The question addressed here is the share of N replaced by As needed for the lattice parameter a of Ga2InN3 (Cmc2_1) to reach 3.4173 Å within 0.0400 Å. It is answered by PET-OMat-S calculations run in UPET 0.3.1. Calculations are available only at 0, 16.7, 50, 83.3 and 100 %.

A first calculation at 100 % yields 4.1556 Å. A value that is too high at the extreme setting of the range leaves only one direction open. The search continued with 83.3 % and obtained 4.0151 Å. A linear estimate from the last two runs places the target near 12 %. The closest setting that can be used is 16.7 %, and it yields 3.4234 Å. This satisfies the tolerance around the target 3.4173 Å, and the search concludes after three runs.